For GaN (wurtzite), we search for the pressure that gives a minimum direct gap of 2.14 eV within 0.02 eV, calculating each setting with WC in Elk. We did not relax the structures again, since they had already been relaxed with PBEsol. Keep in mind that calculations are available only at 0, 4, 8 and 12 GPa, so the answer has to be one of these settings.

We start at 0 GPa and obtain 1.87 eV. A value that is too low at an extreme setting leaves only one direction open. Accordingly, 4 GPa was examined next, and it gave 2.01 eV. Fitting a straight line to the last two results suggests 7.7 GPa. Rounding to the nearest available setting, we run 8 GPa and get 2.13 eV. The result lies within the tolerance, and we are done.